This search covers 9 crystals that contain gold. The target is a longitudinal speed of sound of 3.072 km/s, within 0.060 km/s. We run SevenNet-l3i5 in SevenNet for one candidate at a time. For each candidate, the volume per atom is known from earlier work. Here are the values.

| candidate | volume per atom (Å³) |
|---|---|
| AlGa3Au2 (Pn-3m) | 19.6 |
| Ni3AuSn4 (P2/m) | 18.8 |
| CoAu2Rh (C2/m) | 15.6 |
| Sr2LiAuO4 (P4/mmm) | 14.5 |
| CuAu2Sn3 (R-3c) | 22.4 |
| AgAu2Sb (P-6m2) | 20.2 |
| AuPt (P4/mmm) | 16.7 |
| Al4Ag3AuO8 (Imm2) | 11.5 |
| Zr5AuSn3 (P6_3/mcm) | 22.2 |

Among crystals that contain gold, the longitudinal speed of sound is mostly lower where the volume per atom is larger. This is known from earlier results. We choose candidates with it in mind. The search begins with Sr2LiAuO4, which gives 4.628 km/s. Too high. We move to a larger volume per atom and choose AgAu2Sb, whose volume per atom is 20.2 Å³. The result is 2.771 km/s. The linear estimate for the volume per atom is about 19.3 Å³. No crystal left matches it exactly. AlGa3Au2 comes closest with 19.6 Å³ and gives 3.072 km/s. This matches the target of 3.072 km/s. The search ends here.